## Finding the biaxial strain in the (010) plane that gives B6PN5 (Cm) the mean nearest-neighbour distance we want

We run the unnamed code with r2SCAN+D3(BJ)-ATM on B6PN5 (Cm) and change the biaxial strain in the (010) plane until the mean nearest-neighbour distance lands on 1.5946 Å, within 0.0020 Å. Here the calculations cover -2, -1, 0, +1 and +2 % and no other settings.

Our first try is at +2 %, and it comes out at 1.6147 Å. Right now we are too high. Here the physics helps: stretching a crystal usually moves its atoms apart. That points us to +1 %, which gives 1.6060 Å. We take a linear estimate through the last two runs: about -0.3 %. The nearest available setting, 0 %, gives 1.5958 Å. At 0 % we get 1.5958 Å, which meets the target of 1.5946 Å, after three runs in all.